The question is which biaxial strain in the (001) plane brings the density of MnFe2Co4Ni5 (Pmm2) to 8.57 g/cm³, within 0.01 g/cm³. Calculations with MEAM in LAMMPS answer it. The set of possible settings is limited to -0.8, 0, +0.8 and +1.6 %.

The first run, at +1.6 %, gives 8.46 g/cm³. The value so far is too low. It is known that stretching a crystal usually lowers its density. This points to +0.8 %. The run there gave 8.51 g/cm³. Fitting a straight line to the last two points puts the target at about -0.16 %. The run at 0 %, the nearest option, gives 8.57 g/cm³. The search is done. The setting 0 % gives 8.57 g/cm³, which meets the target.